Calculations with PET-OMat-S in UPET are used to find at which pressure the lattice parameter a of HfTi2TaSi4 (Pmmm) comes to 3.5823 Å, within 0.0030 Å. Runs are possible only at 0, 3, 6 and 12 GPa.

At 12 GPa, the first run gives 3.5516 Å.
So far the value is too low. We know that pressure usually shortens the lattice parameters. The search therefore moves to 6 GPa and obtains 3.5806 Å.
This value is within the tolerance of the target. The search took two runs in total.